# Adjusting the biaxial strain in the (0001) plane to reach a target band gap in W2Mo2TeSe7 (P3m1)

At which biaxial strain in the (0001) plane does the band gap of W2Mo2TeSe7 (P3m1) come to 0.41 eV, within 0.01 eV? This is found out here by a series of calculations with PBE+D3(BJ), carried out in GPAW 26.7.0. For this question, the settings at which runs can be carried out are 0, +1, +2 and +3 %, and no others.

To begin with, a calculation is made at 0 %. It gives 0.61 eV. A value that is too high was found at the first setting, which lies at the edge of the available range. All remaining candidates are on one side of it. +2 % is therefore chosen, and the result is 0.56 eV. Since the last step was in the right direction but too short, the next run is made at +3 %, further along. It gives 0.41 eV. This is within the tolerance, so the search is complete.